Screening crystals of space group Cmmm that contain oxygen by density

The aim is a crystal with a density of 7.221 g/cm³, within 0.200 g/cm³, chosen from 12 crystals of space group Cmmm that contain oxygen. Candidates are calculated one by one with PBE in VASP.

The following table gives the mean atomic mass of the candidates, which is known beforehand.

| candidate | mean atomic mass (u) |
|---|---|
| TaCrS2O2 | 54.84 |
| TaVO5 | 44.56 |
| SiCO4 | 17.35 |
| SrCaZr2O6 | 40.61 |
| HfTiGe2O8 | 41.63 |
| MnPbO4 | 54.36 |
| Nb2O5 | 37.97 |
| TaWO4 | 71.46 |
| La2TiAl3O9 | 36.71 |
| V2O5 | 25.98 |
| BaSr2Zr3O9 | 48.68 |
| ErNbO4 | 54.03 |

Earlier results tell me that, for crystals of space group Cmmm that contain oxygen, the density mostly follows the mean atomic mass. This guides which candidate I try next.

Starting with TaVO5, I get 4.212 g/cm³. The value falls short, so I look for a higher mean atomic mass and pick TaWO4, at 71.46 u. Its result is 10.167 g/cm³. Drawing a straight line through the two latest points, I expect the target at a mean atomic mass of about 58.15 u. I take TaCrS2O2, at 54.84 u, the nearest one left, and obtain 6.257 g/cm³. This is where the search ends without a match. The rule and the results both point to a mean atomic mass between 54.84 u and 71.46 u, and no untried candidate has one there. The nearest result belongs to TaCrS2O2, at 6.257 g/cm³.